Goal: find, among 10 films with (110) faces that contain arsenic, one with an ionisation energy of 4.867 eV (±0.030 eV). Each candidate is calculated in turn with PBEsol in Quantum ESPRESSO.

Earlier calculations give the band gap of each candidate:

```
candidate      crystal structure                     film  band gap (eV)
InAs(110)                      –  11 Å, As at the surface           0.62
In3SbAs2(110)                  –  13 Å, Sb at the surface           0.30
Ga2AsP(110)                    –   8 Å, As at the surface           0.91
In2AsP(110)                I-42d                    8.5 Å           1.04
Ga5As2P3(110)                  –  10 Å, As at the surface           0.72
GaAs(110)            zinc blende                    6.0 Å           0.17
CdSnAs2(110)               I-42d                    4.3 Å           1.06
In2SbAs(110)                   –   9 Å, Sb at the surface           0.60
Ga3AsP2(110)              Cmc2_1                    7.6 Å           1.60
Ga2SbAs(110)                   –   8 Å, Sb at the surface           0.44
```

Going by past results for films with (110) faces that contain arsenic, those with a larger band gap mostly show a higher ionisation energy, and the candidate is chosen accordingly.

The first candidate is In2SbAs(110), with an ionisation energy of 4.463 eV. As the value fell short of the target, In2AsP(110), whose band gap is larger at 1.04 eV, was calculated next and gave 5.066 eV. A linear estimate from the last two points gives a band gap of about 0.89 eV. Ga2AsP(110) (0.91 eV) is nearest and gives 5.001 eV. Joining the last two results by a straight line, the target falls at a band gap of about 0.64 eV. Next is InAs(110), at 0.62 eV: 4.859 eV. It matches 4.867 eV, which ends the search after four runs.